## Finding a target bulk modulus among crystals with the rock-salt structure

This search looks for a crystal with a bulk modulus of 303.81 GPa, within 10.00 GPa, among 10 crystals with the rock-salt structure. Each candidate in turn gets a PBE+SOC calculation in the unnamed plane-wave code.

For each candidate, earlier calculations supply the volume per atom, shown in the table that follows.

```
candidate	volume per atom (Å³)
HfC	12.5
TlBr	38.5
TlCl	34.5
HfN	11.7
NbC	11.3
ScN	11.5
TaC	11.2
TiC	10.2
TlI	44.7
NbN	10.8
```

For crystals with the rock-salt structure, earlier results indicate that the volume per atom and the bulk modulus mostly move in opposite directions. The search therefore picks candidates by their volume per atom.

A calculation on HfC opens the search and returns 235.07 GPa. Too low, so we turn to NbN, whose volume per atom of 10.8 Å³ is smaller. It gives 308.38 GPa. This crystal matches the target of 303.81 GPa, so no further candidate is needed.